Goal: the pressure that brings the lattice parameter c of MgGeO3 (R32) to 13.3820 Å, within 0.0070 Å. Each run is a calculation with rigid-ion Morse in LAMMPS. The calculations can be set up at 0, 2, 4 and 8 GPa, and at no other settings.

The run at 0 GPa comes out at 13.5331 Å. The value so far is too high. Since pressure usually shortens the lattice parameters, the next run moves to 2 GPa, which gives 13.4934 Å. The straight line through the two latest points crosses the target at roughly 7.6 GPa. At 8 GPa, the nearest setting, the value is 13.3855 Å. With this result inside the tolerance, the search is complete after three runs.

The runs described so far are listed below in the order in which they were done.

\begin{tabular}{lr}
\hline
pressure (GPa) & c (Å) \\
\hline
0 & 13.5331 \\
2 & 13.4934 \\
8 & 13.3855 \\
\hline
\end{tabular}